Using biaxial strain in the (0001) plane to steer WMoSeS3 (P3m1) toward a chosen density

We look for the biaxial strain in the (0001) plane that brings the density of WMoSeS3 (P3m1) to 7.29 g/cm³, within 0.01 g/cm³, calculating each setting with PBE+D3(BJ) in VASP. We can only run the calculations at -2.25, -1.5, -0.75 and 0 %.

The search opens with a run at 0 %, which gives 7.03 g/cm³. Our value is too low, and stretching a crystal usually lowers its density. The search therefore moves to -1.5 %, where we get 7.20 g/cm³. A straight line through the last two runs reaches the target at about -2.29 %. The nearest available setting is -2.25 %, which gives 7.29 g/cm³. The result matches the target within the tolerance, so we stop here.

Here is every run from the steps above, listed in the order we made them.

```
strain (%)  density (g/cm³)
0                      7.03
-1.5                   7.20
-2.25                  7.29
```